The question is at which biaxial strain in the (0001) plane the volume per atom of Cu3Au3Sn2 (P-6m2) reaches 17.76 Å³, within 0.02 Å³. Calculations with PBE in GPAW answer it. Calculations are available only at -1, 0, +1 and +2 %, so the answer must be chosen from these settings.

The first run, at 0 %, gives 17.61 Å³. Because stretching a crystal usually gives it more volume, a value that is too low calls for a move to +2 %. That setting gives 17.90 Å³. A linear estimate places the target at about +1.0 %. At +1 %, the nearest available setting, the result is 17.76 Å³. The result is within the tolerance, which ends the search after three runs.